# Biaxial strain in the (0001) plane and the mean nearest-neighbour distance of ZrSiC2 (P6_3mc)

Calculations with PBE in VASP show at which biaxial strain in the (0001) plane the mean nearest-neighbour distance of ZrSiC2 (P6_3mc) comes to 1.9792 Å, within 0.0006 Å. Only the settings -0.75, 0, +0.75 and +1.5 % are available for runs.

A first run at 0 % gives 1.9830 Å.

The value so far is too high. It is known that stretching a crystal usually moves its atoms apart. The next run therefore used -0.75 % and gave 1.9788 Å.

This matches the target within the tolerance, so the search ends after two runs.

Interpolation between the runs puts an exact value of 1.9792 Å near -0.679 %.